Target mean nearest-neighbour distance of AgW (CsCl type): search over pressure

At which pressure does the mean nearest-neighbour distance of AgW (CsCl type) reach 2.738 Å, within 0.003 Å? Calculations with MACE-MPA-0 in MACE answer this. No settings other than 0, 3, 6, 9 and 12 GPa are available for runs.

The first run, at 0 GPa, gives 2.790 Å. The value so far is too high. Since pressure usually brings the atoms closer together, the next run uses 6 GPa, which gives 2.761 Å. Taking the last two runs as a straight line, the target falls at about 10.8 GPa. The closest setting available, 12 GPa, yields 2.736 Å. The result is within the tolerance, and the search stops.